Search over biaxial strain in the (001) plane for a target volume per atom of NiAuSn8 (C222)

The question addressed is at which biaxial strain in the (001) plane the volume per atom of NiAuSn8 (C222) reaches 22.9 Å³, within 0.1 Å³. This is answered by LDA calculations in VASP. Only the settings -2, -1, 0, +1 and +2 % are available for the runs.

A first run was made at -2 %, giving 22.3 Å³. Because stretching a crystal usually gives it more volume, a value that is too low indicates on which side the next setting should lie. The run is therefore made with 0 %. It gives 22.9 Å³. As the target is reached within the tolerance, the search is stopped. Two runs were made in all.